**Which of the crystals of space group P-43m has the wanted density?**

Using Quantum ESPRESSO 7.5 with PBEsol, we calculate the density of 13 crystals of space group P-43m one at a time until one comes within 0.100 g/cm³ of 4.395 g/cm³. The mean atomic mass is already known for each candidate and is listed below.

```
candidate    mean atomic mass (u)
ScB3N4                       16.7
Mg3CdSe4                     62.7
Ga3BN4                       34.5
Mg3CdS4                      39.2
B4AsN3                       20.0
Cd3HgSe4                    106.7
Ca4Cl5F3                     32.9
Sc4NiPd3Sb4                  87.1
GaIn3As4                     89.2
VCu3Se4                      69.7
La4MgP4O                     72.0
Al4As3N                      43.3
Mg3CdO4                      31.2
```

Among crystals of space group P-43m, earlier results indicate that the mean atomic mass and the density tend to rise together. This is used to guide the choice.

1. First up is Ga3BN4, which gives 5.862 g/cm³.
2. Since the result is above the target, the next candidate should have a lower mean atomic mass. We pick ScB3N4 (16.7 u), which gives 3.585 g/cm³.
3. A straight line through the last two results puts the target at a mean atomic mass of about 23.0 u. Of the remaining candidates, B4AsN3 (20.0 u) comes closest, and it gives 4.327 g/cm³.

That settles it: this is the crystal the search set out to find.